In this example we search 12 crystals that contain sulfur for a formation energy of -0.95 eV/atom, allowing 0.03 eV/atom, and we calculate the formation energy of one candidate at a time with SevenNet-0+D3(BJ) in SevenNet 0.13.0.

We already know the mean atomic mass of all the candidates, and it is given in the following table.

```
candidate	structure	mean atomic mass (u)
Sb2S3	C2/m	67.9
Sn3Se5S	P3m1	87.0
HfSn3SeS7	Pm	69.8
CrMoS4	P-6m2	46.0
Sn3Se4S2	P-1	81.8
In2SeS	P-6m2	85.2
GaCuS2	Ama2	49.3
As2S3	P2_1/c	49.2
ZrTi3S7O	Cm	39.6
Ga7InSe7S	P3m1	74.2
MoS2	P6_3/mmc	53.4
GaS	P-6m2	50.9
```

For crystals that contain sulfur, earlier results suggest that the mean atomic mass and the formation energy tend to rise together: a higher mean atomic mass mostly comes with a higher formation energy. This helps us choose among the candidates.

The search opens with As2S3, whose calculated formation energy is -0.22 eV/atom. Since the result is too high, ZrTi3S7O comes next. Its mean atomic mass of 39.6 u is lower. The calculation gives -1.52 eV/atom. By a linear estimate from the last two results, the target should lie at a mean atomic mass of about 43.8 u. The candidate left that comes nearest is CrMoS4, with 46.0 u, and its result is -0.88 eV/atom. So the search comes to an end without finding the crystal. If the guiding rule holds, its mean atomic mass ought to lie between 39.6 u and 46.0 u, and the results gathered so far agree with that, but no candidate we have not yet tried has a mean atomic mass in this range. The closest value we obtained was -0.88 eV/atom, for CrMoS4.